We look for the biaxial strain in the (001) plane that gives NiSiGe (half-Heusler) a density of 6.19 g/cm³, to within 0.01 g/cm³, using PBEsol in VASP 6.6.1. The setup allows runs at -2, -1, 0, +1 and +2 % and at no other settings.

We begin with 0 %, which yields 6.23 g/cm³. The value so far is too high. Since stretching a crystal usually lowers its density, the next run moves to +2 %, which gives 6.14 g/cm³. A straight line through the last two runs reaches the target at about +0.9 %. The nearest available setting is +1 %, and it gives 6.19 g/cm³. This is within the tolerance, so the search stops here.